## Tuning the strain normal to the plane of Sb3As (Cm) through the biaxial strain in the (100) plane

The question for Sb3As (Cm) is this: at which biaxial strain in the (100) plane does its strain normal to the plane come to -0.295 %, within 0.050 %? Calculations with rVV10 in the unnamed plane-wave code will tell us. The only settings at which we can run the calculation are -1, -0.5, +0.5 and +1 %.

We begin at +1 %, where the calculation yields -0.592 %. To correct a value that is too low, we use the fact that a crystal that is stretched in a plane usually gets thinner across it. It points to -0.5 % as the next setting, for which we find 0.208 %.

The straight line through the two most recent runs crosses the target at about +0.44 %. Taking the closest available setting, +0.5 %, we find -0.322 %. The result therefore lies close enough to the target of -0.295 %, and we stop after three runs.